Which of 14 crystals of space group P6_3/mmc has a density of 6.5 g/cm³, within 0.4 g/cm³, is examined here with PBE in VASP 6.6.1, the density being calculated for one candidate at a time. Known values of the mean atomic mass for the candidates are collected in the following table.

| candidate | mean atomic mass (u) |
|---|---|
| GaFe3 | 59.3 |
| LiS | 19.5 |
| Ti3SiGe2 | 52.8 |
| TaRu3 | 121.0 |
| SrCuP | 60.7 |
| CuSe | 71.3 |
| Ta3AlC2 | 99.0 |
| NaNbS2 | 45.0 |
| AlInSe3 | 75.7 |
| YAuO2 | 79.5 |
| Rb3As | 82.8 |
| MoN | 55.0 |
| MgO | 20.2 |
| GaInO3 | 46.5 |

In earlier results for crystals of space group P6_3/mmc, crystals with a higher mean atomic mass were mostly found to have a higher density, and this was taken into account in choosing the next candidate.

1. The first candidate is MgO, for which a density of 3.0 g/cm³ is obtained.
2. This result is too low, so a crystal with a higher mean atomic mass is taken next: GaInO3, with a mean atomic mass of 46.5 u. It gives 6.4 g/cm³.

This crystal is therefore the one that was sought, and the search was concluded after two runs.